The task is to find the biaxial strain in the (0001) plane at which the density of Si4Ge7Sn3 (R3m) reaches 4.570 g/cm³, to within 0.005 g/cm³. Calculations with PBE in CP2K 2026.2 are used to answer it. Calculations can only be run at the following settings: 0, +0.5, +1 and +1.5 %.

Starting at +1.5 %, the value obtained is 4.462 g/cm³. The value so far is too low. Since stretching a crystal usually lowers its density, the next setting is +0.5 %, on the side this indicates. It gives 4.534 g/cm³.

Drawing a straight line through the two most recent results puts the target near 0.00 %. At 0 %, the closest available setting, the result is 4.570 g/cm³. This meets the target of 4.570 g/cm³ within tolerance. The search is complete after three runs.

A complete record of the runs, in order of execution, is given in the table below.

| strain (%) | density (g/cm³) |
|---|---|
| 1.5 | 4.462 |
| 0.5 | 4.534 |
| 0 | 4.570 |